Finding the strain along [100] under uniaxial stress that gives HfTi5N6 (C2/m) the uniaxial stress we want

The question was at which strain along [100] under uniaxial stress the uniaxial stress of HfTi5N6 (C2/m) reaches −4.514 GPa, within 0.500 GPa. I answered it with GFN1-xTB calculations in tblite 0.8.0. The setup allows runs at -1.6, -0.8, +0.8 and +1.6 %, but not at any other setting.

At +0.8 %, the first result was 2.195 GPa.

With the current value too high, and given that more stretching needs more tensile stress, the sensible next step was −1.6 %. It produced −4.825 GPa. This lands close enough to the target of −4.514 GPa, and the search ended after two runs.